We wish to determine the biaxial strain in its plane that brings the ionisation energy of GeSnS3 (single layer) to 6.10 eV, to within 0.01 eV. The calculations are made in VASP 6.6.1 with r2SCAN. In the present case, a calculation can be run at 0, +1, +2 and +3 % only.

At 0 %, the calculated value is 5.99 eV. With the first run at an end of the range and its result too low, the remaining candidates lie on one side. +1 % is run next and gives 6.03 eV. The last two runs define a straight line, which crosses the target at approximately +2.7 %. At the nearest available setting, +3 %, we obtain 6.10 eV. Since this value is close enough to the target of 6.10 eV, the search is complete. It took three runs.